This section determines the pressure at which Mg2IBr3 (P3m1) attains a band gap of 2.843 eV, with a tolerance of 0.006 eV. All runs use LDA in Elk. The calculations start from structures relaxed with another method, PBE+D3(BJ). The settings open to calculation are 0, 1, 2 and 3 GPa.

The first run, at 0 GPa, gives 2.727 eV. The opening run sat at one end of the range of settings. Its value is too low. This leaves only the settings on one side. The search continues with 2 GPa, which yields 2.803 eV.

A straight line through the last two runs reaches the target at about 3.1 GPa. The nearest available setting is 3 GPa, and it gives 2.842 eV. The tolerance is satisfied. The search therefore ends.